Among 13 crystals that contain lithium, the search looks for an effective hole mass of 1.128 mₑ, allowing 0.030 mₑ. Each candidate is calculated separately with PBE in Elk 10.4.9. Structural relaxation was done in advance, with PBEsol.

Known values of the minimum direct gap, from previous calculations, for all candidates:

```
candidate             minimum direct gap (eV)
LiSbS2 (P-3m1)                           1.15
BaLi2Se2 (I4/mmm)                        1.64
Li2Te (antifluorite)                     3.27
Li2S (antifluorite)                      4.38
LiAgS (half-Heusler)                     0.56
Li2ZrN2 (P-3m1)                          2.41
Li3Sb (Fm-3m)                            2.47
Li2Se (antifluorite)                     3.50
Li3P (P6_3/mmc)                          2.13
LiI (rock salt)                          4.50
LiCl (rock salt)                         6.55
LiAlO2 (R-3m)                            6.59
Li3P (Fm-3m)                             3.44
```

The choice of the next candidate follows a trend from earlier results for crystals that contain lithium: where the minimum direct gap is larger, the effective hole mass is mostly larger as well. The calculation for Li2Se comes first and yields 0.574 mₑ. This is too low, so the next candidate has a larger minimum direct gap: LiAlO2, with 6.59 eV. It gives 1.760 mₑ. A straight line through the two latest results gives a minimum direct gap of about 4.94 eV. LiI comes nearest with 4.50 eV, and its result is 0.775 mₑ. Too low. A crystal with a larger minimum direct gap is chosen, LiCl (6.55 eV), and gives 1.147 mₑ. This crystal is the one sought, and the search stops after four runs.